# VCoNiSi3 (R3m) and strain along [0001] under uniaxial stress: a step-by-step search for a wanted volume per atom

In this example we want to find the strain along [0001] under uniaxial stress at which the volume per atom of VCoNiSi3 (R3m) comes to 13.318 Å³, within 0.009 Å³. We answer this with calculations using PET-OMat-S in UPET. Only 0, +1.2, +2.4 and +3.6 % are available as settings for the runs, and any answer must be chosen from among them.

At 0 %, the starting point of the search, the result is 13.200 Å³. Because the current value is too low, we need to push it the other way. Here a basic physical fact helps: stretching a crystal usually gives it more volume. Following it, we choose +2.4 % and obtain 13.319 Å³. The result lies within the tolerance, which means the search is finished. Reaching 13.318 Å³ took two runs. Between the runs, the value would pass through exactly 13.318 Å³ at about +2.38 %, according to interpolation.